### Which of the crystals of space group Cmmm has the wanted formation energy

Task: among 17 crystals of space group Cmmm, identify one whose formation energy is -0.46 eV/atom to within 0.06 eV/atom. The formation energy is obtained with PBE calculations in VASP, one crystal at a time.

We begin with the mean nearest-neighbour distance of each candidate, known from earlier calculations.

```
candidate     mean nearest-neighbour distance (Å)
Ge3SnSe4                                    2.849
ZrHfTi4V2Si8                                2.588
CeNi4Ge                                     2.507
TaInS2O2                                    2.176
Ni3Cu                                       2.433
AlW                                         2.704
HfTiCo4Si4                                  2.353
Co2PtRh                                     2.635
MnPbO4                                      1.962
BeAl2Ni3                                    2.365
TaNb3C4                                     2.236
HfSn3S4O4                                   2.252
Fe5Pt2Ru                                    2.625
ZnGe3O4                                     2.282
GaHgO2                                      1.998
CsKFe4As4                                   2.584
NbBiO4                                      2.052
```

In earlier results for crystals of space group Cmmm, the mean nearest-neighbour distance and formation energy mostly rise together, a larger mean nearest-neighbour distance going with a higher formation energy. This shapes the choice.

Starting with GaHgO2, the calculated formation energy is -1.13 eV/atom.

Below target, so the next candidate has a larger mean nearest-neighbour distance. This is HfSn3S4O4, at 2.252 Å, giving -1.12 eV/atom.

Too low, so CsKFe4As4 is tried next, with its larger mean nearest-neighbour distance of 2.584 Å. Result: -0.28 eV/atom.

A straight line through the last two results puts the target at a mean nearest-neighbour distance of about 2.513 Å. Of those left, CeNi4Ge is nearest (2.507 Å) and gives -0.49 eV/atom.

The result agrees with the target of -0.46 eV/atom within the tolerance, so this is the crystal sought.